You wanted to know at which share of Sn replaced by Si Ge11Sn5 (Pm) has a volume per atom of 25.6 Å³, to within 0.2 Å³. I ran SevenNet-l3i5 in SevenNet 0.13.0 at several settings to find out. For the setting itself, the options are limited to 0, 40, 60, 80 and 100 %.

Starting at 100 %, the calculation gave 22.7 Å³.

After the first result came back too low at an end of the range, the search could only go one way. 60 % was next in line and returned 24.5 Å³.

A straight line through the last two runs reaches the target at about 36 %. The nearest setting available is 40 %, which gave 25.5 Å³.

This lands close enough to the target of 25.6 Å³, and the search ended after three runs.